Among crystals of three elements, a crystal with the right maximum zone-centre phonon frequency without LO shift

Which of 11 crystals of three elements has a maximum zone-centre phonon frequency without LO shift of 271.8 cm⁻¹, within 20.0 cm⁻¹? To find out, the maximum zone-centre phonon frequency without LO shift is calculated with PET-OMat-S in UPET, one candidate at a time.

The following table gives the known mean atomic mass for every candidate.

```
candidate          mean atomic mass (u)
HfNiN2 (I4_1/amd)                 66.30
V2GeSn (P3m1)                     73.31
HfCr4C5 (R-3m)                    44.65
YNi2Ge2 (I4/mmm)                  70.31
Ga2Si3Ge (F222)                   49.39
Si2SnC5 (Cm)                      29.37
Ni2AsP (Amm2)                     55.82
Sc7AlN8 (C2/m)                    28.36
CsMo2O6 (Fd-3m)                   46.76
TaNbMo (P3m1)                    123.27
In4As3P (Amm2)                    89.38
```

Among crystals of three elements, the mean atomic mass and the maximum zone-centre phonon frequency without LO shift tend to move in opposite directions in earlier results, so a higher mean atomic mass points to a lower maximum zone-centre phonon frequency without LO shift. This helps decide where to look.

The calculation begins with V2GeSn and returns 311.6 cm⁻¹.

The value lies above the target. A higher mean atomic mass is needed, and In4As3P, with 89.38 u, gives 279.6 cm⁻¹.

This is within the tolerance of the target value, so this crystal is the answer.